This entry seeks the strain along [0001] under uniaxial stress at which Si (P6_3/mmc) has a minimum direct gap of 1.80 eV. A deviation of 0.01 eV is accepted. The runs use HSE06 in Quantum ESPRESSO 7.5. The crystal structures had been relaxed beforehand with r2SCAN. Each run must use one of the settings 0, +0.8, +1.6 and +2.4 %.

Run one is at 0 %. It gives 1.72 eV. The first setting tried was the outermost one available. The value it produced was too low. Only one direction is left open. The next run uses +1.6 % and returns 1.88 eV. By a linear estimate, the target lies near +0.80 %. The next run uses +0.8 %, which is nearest. It gives 1.80 eV. This lies within the tolerance, and the search ends.

Table of runs, in order of calculation:

```
strain (%),minimum direct gap (eV)
0,1.72
1.6,1.88
0.8,1.80
```